Calculations with PBEsol in Quantum ESPRESSO 7.5 are used to identify which of 15 crystals of two elements reaches a band gap of 4.7 eV, within 0.2 eV, by taking the candidates one at a time.

The following table gives the known mean atomic mass of each candidate.

\begin{tabular}{lrr}
\hline
candidate & structure & mean atomic mass (u) \\
\hline
ScF3 & ReO3 type & 25.49 \\
HfO2 & P4\_2/nmc & 70.16 \\
PbI2 & CdI2 type & 153.67 \\
SiC & wurtzite & 20.05 \\
NaCl & rock salt & 29.22 \\
MoTe2 & P6\_3/mmc & 117.05 \\
HgF2 & fluorite & 79.53 \\
AlN & wurtzite & 20.49 \\
RbBr & rock salt & 82.69 \\
AgI & zinc blende & 117.39 \\
InTe & rock salt & 121.21 \\
CdI2 & CdI2 type & 122.07 \\
BaO & rock salt & 76.66 \\
AlP & wurtzite & 28.98 \\
HfO2 & Pca2\_1 & 70.16 \\
\hline
\end{tabular}

Since earlier results for crystals of two elements show that a higher mean atomic mass mostly goes with a smaller band gap, the mean atomic mass of each candidate serves as a guide in choosing which one to try.

For the first candidate, PbI2, the band gap is found to be 2.1 eV. The result falls short of the target. We therefore choose RbBr, with its lower mean atomic mass of 82.69 u, and the calculation gives 4.2 eV. Because the last value is too low, the next candidate should have a lower mean atomic mass. HfO2 (P4_2/nmc), at 70.16 u, is chosen and yields 4.7 eV. This is within the tolerance around the target of 4.7 eV, so the crystal sought has been found.